This section searches 11 crystals of space group Pmn2_1 for a minimum direct gap of 3.202 eV, with a tolerance of 0.100 eV. The minimum direct gap of each candidate is computed in turn with GPAW 26.7.0 at the HSE06@PBE level. The geometries were taken from earlier relaxations with PBEsol. The following table gives the known mean atomic mass of every candidate.

```
candidate   mean atomic mass (u)
GaCd2AgS4                   66.3
GaAlN2                      31.2
GaInTeS                     86.1
AgAsF4                      43.1
RuSO                        49.7
Si3Ge                       39.2
AlGaS3                      38.6
LiGaSeS                     46.9
AlBN2                       16.5
Ba2CdHgO4                   81.5
Ba2CdHgTe4                 137.3
```

Among crystals of space group Pmn2_1, a higher mean atomic mass has mostly gone together with a smaller minimum direct gap in earlier results, and the choice was made accordingly. Starting with Si3Ge, the calculated minimum direct gap is 1.204 eV. Because the result is too low, AlBN2 is calculated next, as its mean atomic mass of 16.5 u is lower. It gives 5.995 eV. From the last two results, a linear estimate gives roughly 29.7 u for the mean atomic mass. The candidate left that comes nearest is GaAlN2 (31.2 u). It gives 4.282 eV. A straight line through the last two results puts the target at a mean atomic mass of about 40.5 u. Of the candidates left, AlGaS3 comes nearest, with 38.6 u, and it gives 2.579 eV. Based on the results and the rule used to guide the search, the crystal sought should have a mean atomic mass between 31.2 u and 38.6 u. None of the remaining candidates falls within these limits, so the search was stopped. The nearest value came from AlGaS3 (2.579 eV).